### Screening of crystals that contain germanium for a target minimum direct gap

Target: a minimum direct gap of 5.9 eV, within 0.2 eV. Candidates: 13 crystals that contain germanium. Method: HSE06 in VASP 6.6.1, one candidate per run. The crystal structures had been relaxed with PBEsol before these calculations.

Candidates and their known mean atomic masses:

| candidate | structure | mean atomic mass (u) |
|---|---|---|
| SiGeO4 | C2 | 27.5 |
| Si4Ge | R3m | 37.0 |
| SiGe5C6 | P31m | 38.6 |
| Na3LiGe4 | Pnma | 45.8 |
| Ti3GeO8 | Immm | 28.7 |
| SiGeSn2 | P-4m2 | 84.5 |
| OsGe | P2_13 | 131.4 |
| Si3Ge3Sn2 | Cm | 67.4 |
| Si3GeO8 | C2/m | 23.7 |
| TiGeO3 | cubic perovskite | 33.7 |
| Cd2GePbO6 | R3 | 60.1 |
| Si2GeN4 | Cc | 26.4 |
| Ti2GeO6 | C222 | 29.4 |

Earlier results for crystals that contain germanium show that those with a higher mean atomic mass mostly have a smaller minimum direct gap. This guides the choice of candidates. First run: Si2GeN4, with a minimum direct gap of 5.0 eV. Since the value is below the target, Si3GeO8 is chosen next for its lower mean atomic mass of 23.7 u. It yields 5.8 eV. This crystal is the one sought, and the search ends.